# On the biaxial strain in the (111) plane required for a specified minimum direct gap in CsI (rock salt)

Calculations with GLLB-SC in GPAW 26.7.0 are used to find the biaxial strain in the (111) plane at which the minimum direct gap of CsI (rock salt) matches 7.54 eV, with a tolerance of 0.01 eV. Prior to these calculations, the crystal structures were relaxed with PBEsol. Runs were possible at 0, +1, +2 and +3 % only, and the discussion below is confined to these settings.

The first calculation, at 0 %, gives 7.58 eV. The value obtained at the extreme setting used first is too high. This leaves only the settings on one side to be examined, beginning with +1 %, for which the calculation gives 7.54 eV. The deviation from the target is within the tolerance. The search is accordingly complete after two runs.